Calculations with PBEsol in the unnamed code were used to find the strain along [001] under uniaxial stress at which AgGaS2 (I-42d) attains a volume per atom of 20.901 Å³, within 0.007 Å³. Only the values -1.5, -0.75, 0, +0.75 and +1.5 % can be sampled in the calculations.

At 0 %, the first calculation yielded 20.956 Å³. The result up to this point was too high. This, together with the fact that stretching a crystal usually gives it more volume, led to -1.5 % being calculated next, and 20.888 Å³ was obtained. With the target enclosed by the runs at -1.5 % and 0 %, the setting -0.75 % was chosen in between. It yielded 20.922 Å³. The search ended without a suitable setting. The target of 20.901 Å³ lies between the results for the neighbouring settings -1.5 % and -0.75 %, but neither is within the tolerance. The closer of the two is -1.5 %, with 20.888 Å³, and a straight line between the two results reaches the target at about -1.21 %.